The strain along [001] under uniaxial stress required for a set minimum direct gap in BaTiO3 (P4mm)

Which strain along [001] under uniaxial stress gives BaTiO3 (P4mm) a minimum direct gap of 2.58 eV, to within 0.01 eV? Calculations with TPSS in Quantum ESPRESSO are used to find out. All structures had been relaxed with PBE before these calculations were made. Consider only -3, -2, -1 and 0 %, since runs at any other setting are not possible here.

A first calculation at -2 % gives 2.49 eV.

Since the value is too low and one run does not fix the direction, a second point is taken at 0 %. It gives 2.58 eV. This lies within the tolerance, and the search ends.